### Screening of crystals of two elements for a target formation energy

To identify a crystal with a formation energy of -3.0904 eV/atom (tolerance 0.1000 eV/atom) among 12 crystals of two elements, LAK calculations were run in VASP for one candidate at a time.

Earlier calculations had given the mean nearest-neighbour distance of every candidate. These values are collected in the following table.

\begin{tabular}{lr}
\hline
candidate & mean nearest-neighbour distance (Å) \\
\hline
VPt (Pmma) & 2.686 \\
AlNi (CsCl type) & 2.505 \\
SiPb3 (P3m1) & 2.846 \\
Al3Cu (C2/m) & 2.695 \\
MoO3 (ReO3 type) & 1.907 \\
TaGe (zinc blende) & 2.559 \\
ScN (rock salt) & 2.265 \\
ZrMo2 (cubic Laves) & 2.882 \\
Ta3Ga (Cmmm) & 2.811 \\
TiB2 (I4\_1/amd) & 1.953 \\
SiO2 (P6\_422) & 1.606 \\
NbMo3 (Immm) & 2.782 \\
\hline
\end{tabular}

Candidates were selected using the trend found earlier for crystals of two elements: a larger mean nearest-neighbour distance mostly came with a higher formation energy. The initial candidate, NbMo3, gave a formation energy of -0.0878 eV/atom. The value was above the target. A crystal with a smaller mean nearest-neighbour distance, SiO2 at 1.606 Å, was calculated next and yielded -3.0581 eV/atom. This matched the target of -3.0904 eV/atom within the tolerance, so this crystal was the one being looked for.